Tuning the mean nearest-neighbour distance of ZrPtTe2Se2 (single layer) by biaxial strain in its plane

The aim is to find the biaxial strain in its plane at which the mean nearest-neighbour distance of ZrPtTe2Se2 (single layer) reaches 2.613 Å, within 0.001 Å. Calculations with PET-OMAD-S in UPET are used to answer this. Calculations are available only at -1.5, 0, +1.5 and +3 %, so the question can be answered only for these settings.

At +3 %, the initial calculation yields 2.619 Å. Given that stretching a crystal usually moves its atoms apart, and that the present value is too high, the setting +1.5 % follows. Its result is 2.613 Å. That value is acceptable, and the search is complete.